Which of 13 crystals that contain boron has a Debye temperature of 303 K, within a tolerance of 30 K? To answer this, the Debye temperature is computed for each candidate in turn with PBEsol in the unnamed code. The candidates and their known values of the mean atomic mass are presented in the following table.

| candidate | structure | mean atomic mass (u) |
|---|---|---|
| AlB5N6 | P3m1 | 13.8 |
| HfNbB2 | R-3m | 73.3 |
| SrB2C2 | I4/mcm | 26.7 |
| Ga4B2Sb3As3 | P3m1 | 74.2 |
| Al2GaB5N8 | Pm | 18.1 |
| AlB5As2P4 | Cm | 29.6 |
| YB2 | P6/mmm | 36.8 |
| BSbO4 | I4_1/amd | 32.8 |
| Al2GaB3P6 | P3m1 | 28.5 |
| GaBAs2 | P3m1 | 57.6 |
| B4AsP3 | Cm | 26.4 |
| Zr2RuB | P6_3/mmc | 73.6 |
| Al5B3N8 | Pm | 17.5 |

The choice of candidates rests on earlier findings for crystals that contain boron, according to which their mean atomic masses and Debye temperatures mostly vary in opposite directions.

1. The first candidate is YB2, and its Debye temperature comes out at 800 K.
2. This result is too high, so a crystal with a higher mean atomic mass is taken next: Zr2RuB, whose mean atomic mass is 73.6 u. It gives 325 K.

This crystal is therefore the one sought, and the search concludes.